To find the pressure at which the lattice parameter a of MoSi2 (I4/mmm) comes to 3.200 Å (within 0.003 Å), I did a series of PBE calculations with CP2K 2026.2. Keep in mind that the calculations can only be done at 0, 2.5, 5 and 7.5 GPa.

I started at 0 GPa, which gave 3.220 Å.

With the current value too high, and given that pressure usually shortens the lattice parameters, the sensible next step was 5 GPa. It produced 3.193 Å.

The results at 0 GPa and 5 GPa bracket the target, so 2.5 GPa came next. That gave 3.206 Å.

Neither of the adjacent settings 2.5 GPa and 5 GPa gets within the tolerance, although 3.200 Å lies between what they give. The best of them is 2.5 GPa, with 3.206 Å. By linear interpolation the target would be reached at about 3.7 GPa, which is not one of the available settings.

In case it helps, the table below has each of these runs, in the order they were made.

```json
[
  {"pressure (GPa)": 0, "a (Å)": 3.220},
  {"pressure (GPa)": 5, "a (Å)": 3.193},
  {"pressure (GPa)": 2.5, "a (Å)": 3.206}
]
```